We look for the biaxial strain in the (010) plane that brings the maximum atomic spin moment of Hf2MnAl2Mo (Amm2) to 2.409 μB within 0.010 μB, using PBE in GPAW. The set of possible settings consists of -1, 0, +1 and +2 % and nothing in between.

A first run at 0 % returns 2.382 μB. The value is too low. A single run cannot show the direction, so a second run at −1 % follows and gives 2.320 μB. Since the step went the wrong way, we go to +1 % on the other side and get 2.443 μB. No available setting meets the tolerance. The neighbours 0 % and +1 % bracket the target 2.409 μB, and 0 % comes closest with 2.382 μB. Linear interpolation between them puts the target at about +0.4 %.